We run UPET with PET-OMAD-S on TiAl3 (I4/mmm) and change the pressure until the Poisson's ratio lands on 0.192, within 0.001. We can only run calculations at 0, 1.5, 3 and 6 GPa, so those are the settings we have to work with.

The first run, at 0 GPa, gives 0.177. Starting at an end of the range, we get a value that is too low. That leaves one direction to search in. 3 GPa comes next and gives 0.188.

That step goes the right way but not far enough, so we push on to 6 GPa, which gives 0.192. That falls inside the tolerance around the target, and we are done after three runs.

The table below lists every run from above, in the order we ran them.

| pressure (GPa) | Poisson's ratio |
|---|---|
| 0 | 0.177 |
| 3 | 0.188 |
| 6 | 0.192 |